# A search among crystals of space group P-3m1 that contain nitrogen for a prescribed density

Which of 11 crystals of space group P-3m1 that contain nitrogen has a density of 6.56 g/cm³, within 0.20 g/cm³? The candidates are calculated one by one with PBEsol in VASP 6.6.1.

For all candidates, the mean atomic mass is available beforehand. The values are as follows.

| candidate | mean atomic mass (u) |
|---|---|
| Ga2InN3 | 49.4 |
| Nb3CN2 | 53.1 |
| HfTiTaN3 | 74.9 |
| YScInN3 | 48.5 |
| TiNb2MoN4 | 48.2 |
| HfMo2CN2 | 68.4 |
| TiVN2 | 31.7 |
| RuMoN2 | 56.3 |
| Ti2NbN3 | 38.4 |
| Hf6CN5 | 96.1 |
| ZrHf2WN4 | 86.0 |

In earlier results for crystals of space group P-3m1 that contain nitrogen, the mean atomic mass and the density mostly rise together: a higher mean atomic mass goes with a higher density. This is used to select candidates.

A first calculation for TiVN2 yields 5.93 g/cm³. This is too low, so a crystal with a higher mean atomic mass is taken next: Ti2NbN3, whose mean atomic mass is 38.4 u. It gives 6.58 g/cm³. The search is complete, since this crystal meets the target, 6.56 g/cm³.